This section determines, by calculation with PET-OMat-S in UPET, the biaxial strain in the (0001) plane that gives SiC (P6_3mc) a volume per atom of 10.65 Å³ to within 0.02 Å³. At settings other than 0, +0.75, +1.5 and +2.25 %, no runs could be done.

The first run, at 0 %, gives 10.49 Å³. It is known that stretching a crystal usually gives it more volume. With the current value too low, the search therefore moves to +1.5 %, where the result is 10.78 Å³.

By a linear estimate based on the last two runs, the target lies at about +0.83 %. The next run is therefore at +0.75 %, with the result 10.64 Å³. The result therefore agrees with the target of 10.65 Å³ within the tolerance, and no further run is needed.